# Finding the right biaxial strain in the (001) plane for a chosen static permittivity in ZrHfO4 (Cmmm)

At which biaxial strain in the (001) plane does the static permittivity of ZrHfO4 (Cmmm) reach 38.03, within 0.20? Calculations with PBE in VASP can answer this. Runs were possible at a fixed set of settings only. These were 0, +0.5, +1 and +1.5 %.

The search begins at 0 %, with a result of 33.88.

With +1 %, the value is 36.24. This setting comes next because the first run, at one end of the range, gave a value that was too low. Only one side was left to try.

A linear estimate puts the target at roughly +1.76 %. We try +1.5 %, the nearest setting, and get 37.94.

This is close enough to the target of 38.03. The search stops after three runs.